### Searching crystals of space group Pmn2_1 for a target minimum optical phonon frequency

Goal of this workflow: among 12 crystals of space group Pmn2_1, find one whose minimum optical phonon frequency is within 3 cm⁻¹ of 123 cm⁻¹. The candidates are calculated one at a time in SevenNet at the SevenNet-l3i5 level.

Each candidate's bulk modulus is known from previous calculations and is listed below.

| candidate | bulk modulus (GPa) |
|---|---|
| MnCdS2 | 57.63 |
| Ni2PI | 73.27 |
| InNi2Bi | 98.32 |
| CuAgAs2S2 | 53.25 |
| CoPtSi2 | 165.84 |
| TiMoSi2 | 169.71 |
| NiIrGe2 | 151.75 |
| TiSiO4 | 222.72 |
| InCuAgSn | 58.92 |
| Co2ReWP2 | 253.76 |
| ZnNiB | 184.07 |
| ZrGeO4 | 199.10 |

Earlier results for crystals of space group Pmn2_1 show that those with a higher bulk modulus mostly have a higher minimum optical phonon frequency. This guides which candidate to try next.

For CuAgAs2S2, the first candidate, we get 27 cm⁻¹. Since we fell short, the next choice is TiSiO4, with a higher bulk modulus of 222.72 GPa. Its result is 129 cm⁻¹. From the last two results, a linear estimate gives a bulk modulus of about 212.75 GPa. ZrGeO4, at 199.10 GPa, is the closest remaining candidate, and the calculation gives 101 cm⁻¹. The search ends here without a match. Based on the results so far and the rule that guided the search, the wanted crystal should have a bulk modulus between 199.10 GPa and 222.72 GPa, but none of the untried candidates falls in that range. The closest result came from TiSiO4, at 129 cm⁻¹.